For Cu2Au (I4/mmm), we search for the strain along [110] under uniaxial stress that brings the density to 13.55 g/cm³, within 0.01 g/cm³. Each run uses PBEsol in VASP 6.6.1. Only the settings -1, -0.5, 0, +0.5 and +1 % are available for a run, and the search stays within them.

The search begins at 0 %, which gives 13.51 g/cm³. At this point the value is too low. The next run uses -1 %, because stretching a crystal usually lowers its density, and it gives 13.55 g/cm³. The search ends here, since the result matches 13.55 g/cm³ within the tolerance.